**Selecting from crystals of space group P3m1 by band gap**

The task is to find which of 10 crystals of space group P3m1 has a band gap of 7.291 eV, within 0.200 eV. The band gap is calculated for one candidate at a time with G0W0@PBE in VASP. The crystal structures were relaxed beforehand with PBE, a different method from the one used for these values. The following table gives the known mean atomic mass of each candidate.

| candidate | mean atomic mass (u) |
|---|---|
| Ga3InN4 | 47.50 |
| ZrHfGeO6 | 48.70 |
| Ga2AsP | 61.34 |
| MgBe3O4 | 14.42 |
| ZnCd2Te2Se | 104.06 |
| Ca2Zn2SeS3 | 48.26 |
| AlGaSbP | 62.36 |
| ZrHfSnO6 | 53.82 |
| Al3GaB2N6 | 21.36 |
| ZrHfSiO6 | 43.75 |

Earlier results for crystals of space group P3m1 show that those with a higher mean atomic mass mostly have a smaller band gap. This guides which candidate to try next. Our first calculation, for Al3GaB2N6, gives a band gap of 4.921 eV. The result is below the target. We move to a crystal with a lower mean atomic mass, MgBe3O4 at 14.42 u, and obtain 7.242 eV. That settles it after two runs: this crystal is the one we were looking for.